A search over biaxial strain in the (001) plane for a target volume per atom of Be2GeSnAs4 (I-4)

Using HSE06 in the unnamed code, we look for the biaxial strain in the (001) plane at which the volume per atom of Be2GeSnAs4 (I-4) comes to 21.19 Å³, with a tolerance of 0.04 Å³. We can only run the calculations at -1, 0, +1 and +2 %.

At 0 %, our first run yields 20.91 Å³. So far the result is too low. We know that stretching a crystal usually gives it more volume. This points to +1 %, which yields 21.18 Å³. This meets the target of 21.19 Å³ within the tolerance, and the search finishes after two runs.